# Which of the crystals that contain nitrogen has the effective hole mass I need

Which of these 10 crystals that contain nitrogen has an effective hole mass of 0.18 mₑ, within 0.04 mₑ? I calculated the effective hole mass with RPBE in GPAW, one candidate at a time. I used structures that had already been relaxed with PBE. The table below gives the minimum direct gap of each candidate, taken from earlier calculations.

```
candidate	minimum direct gap (eV)
Y3Sc2InN6 (P3m1)	1.1
YScAlInN4 (Cm)	1.7
GaInN2 (Cm)	0.4
Al3Ga5N8 (Cm)	2.7
YAl2GaN4 (Cmmm)	2.1
NbNO (I4_1md)	1.5
Sc3Al3Ga2N8 (P3m1)	2.7
HfSiGe2N4O2 (P1)	3.0
Sc2AlN3 (Immm)	1.7
Si3N4 (P31c)	4.8
```

The choice follows a trend seen earlier among crystals that contain nitrogen, where a larger minimum direct gap mostly goes with a larger effective hole mass.

I started with Al3Ga5N8, which gives 0.54 mₑ.

Too high. I moved to YAl2GaN4, whose minimum direct gap is smaller at 2.1 eV, and got 0.62 mₑ.

YAl2GaN4 broke the rule of thumb, moving away from the target, so minimum direct gap is only a rough guide. The search continued. Since the result is above the target, I picked NbNO, with a smaller minimum direct gap of 1.5 eV. Its result is 0.50 mₑ.

Above the target, so I went to a smaller minimum direct gap. Y3Sc2InN6 (1.1 eV) gives 0.44 mₑ.

That is too high, so next is a crystal with a smaller minimum direct gap: GaInN2, with 0.4 eV. It gives 0.16 mₑ.

This is the crystal I was looking for, so the search ends here.